Finding a target maximum zone-centre phonon frequency without LO shift among crystals that contain rhodium

Goal: pick, from 15 crystals that contain rhodium, a crystal with a maximum zone-centre phonon frequency without LO shift of 543.46 cm⁻¹ within 10.00 cm⁻¹. The maximum zone-centre phonon frequency without LO shift comes from SevenNet-l3i5 runs in SevenNet, one candidate at a time.

Earlier calculations give the bulk modulus of each candidate, as listed below.

```
candidate   structure  bulk modulus (GPa)
Co3RhRu4         Pmm2               254.5
Al7Co4Rh         Pmmm               135.8
Al4CoNi2Rh       Pmmm               170.8
Co2Rh3Ru         C2/m               207.6
CoRh          WC type               184.4
Al2CoRh        P4/mmm               195.3
PtRhIr2        I4/mmm               299.1
TiRh7           Fm-3m               251.0
Ta2Al3Rh     P6_3/mmc               164.1
Cu6PtRh         P-6m2               170.9
RhRu11           Pmm2               301.4
Cs4PtRhF12      P-3m1                17.3
Al4CoCu2Rh     P4/mmm               153.9
Al7Co4Rh3        P3m1               146.8
FeRhGe          P-62m               174.6
```

Earlier results show a trend within crystals that contain rhodium. A higher bulk modulus mostly comes with a lower maximum zone-centre phonon frequency without LO shift, which points to the next candidate. The first calculation, for Al7Co4Rh3, returns a maximum zone-centre phonon frequency without LO shift of 426.35 cm⁻¹. That is too low, so the next candidate has a lower bulk modulus: Al7Co4Rh, at 135.8 GPa. It gives 424.34 cm⁻¹. Al7Co4Rh breaks the rule of thumb and moves the value away from the target. Other factors besides bulk modulus clearly matter, so the search proceeds. To raise the value, we pick a crystal with a lower bulk modulus, Cs4PtRhF12 at 17.3 GPa. It gives 549.87 cm⁻¹. That value meets the target, which identifies this crystal and ends the search.